Target: a maximum zone-centre phonon frequency without LO shift of 271.9 cm⁻¹, within 20.0 cm⁻¹. Candidates: 14 crystals that contain gallium. Method: PET-MAD-S 1.6 in UPET, one candidate per run.

Values of volume per atom for each candidate, from earlier calculations, are listed below.

| candidate | volume per atom (Å³) |
|---|---|
| GaSb2AsP2 (I-4m2) | 26.309 |
| GaIn2Sb3N6 (Cm) | 17.969 |
| GaIn2As3 (Imm2) | 26.473 |
| AlGa3Sb2N2 (Cm) | 18.347 |
| Ga4CdSb4Se (R3m) | 28.923 |
| Ga4GeSb2Se (I-42m) | 26.389 |
| Al2Ga4Sb3N3 (Cm) | 18.305 |
| Al2GaAuSb4 (Cm) | 29.347 |
| Sc3AlGa2N6 (P3m1) | 12.695 |
| GaIn4As2P3 (R3m) | 25.689 |
| Ga3SbAsP (P3m1) | 23.880 |
| GaAl3N4 (Pm) | 10.658 |
| GaBSbN (Pmn2_1) | 14.756 |
| Al2Ga2InAs5 (Cm) | 23.882 |

Earlier results show that maximum zone-centre phonon frequencies without LO shift of crystals that contain gallium mostly fall as their volumes per atom rise. The choice of candidates follows this.

First run: Sc3AlGa2N6, with a maximum zone-centre phonon frequency without LO shift of 745.0 cm⁻¹.

The result exceeds the target. The next candidate has a larger volume per atom: Al2Ga2InAs5 (23.882 Å³), which gives 359.0 cm⁻¹.

A straight line through the last two results puts the target at a volume per atom of about 26.406 Å³. Of the remaining candidates, Ga4GeSb2Se comes nearest (26.389 Å³), and it gives 270.9 cm⁻¹.

The result matches the target, which identifies this crystal as the one sought and ends the search.